Selection from films with (010) faces by electron affinity

The search covers 8 films with (010) faces, with the aim of finding an electron affinity of 3.367 eV (tolerance 0.040 eV). Candidates were calculated one after another with PBEsol in GPAW. The band gap of each candidate, taken from earlier calculations, is listed below.

```
candidate          crystal structure    film  band gap (eV)
Na2MnCl4(010)                   Pbam  11.7 Å           1.84
Al6As5P(010)                      Cm  12.0 Å           0.94
LaYO3(010)                      C2/m   3.8 Å           2.88
AlIn5As6(010)                     Cm  19.1 Å           0.53
Ge2PNO(010)                       Cc   9.3 Å           1.24
Bi2Sb2Te3Se3(010)               C2/m   8.4 Å           0.64
AlGaInAs3(010)                    Cm   8.2 Å           1.05
Zn2Cd2TeSe3(010)                  Cm   4.2 Å           2.39
```

For films with (010) faces, earlier results indicate that the electron affinity tends to be smaller when the band gap is larger. This was used to select the next candidate.

First, LaYO3(010) was calculated. The result is 1.448 eV. This is below the target, so a crystal with a smaller band gap was chosen next: Ge2PNO(010), whose band gap is 1.24 eV. It gives 4.485 eV. Connecting the last two results by a straight line gives a band gap of about 1.84 eV for the target. The next candidate, Na2MnCl4(010) (1.84 eV), gives 3.389 eV. This crystal meets the criterion, and the search stops here.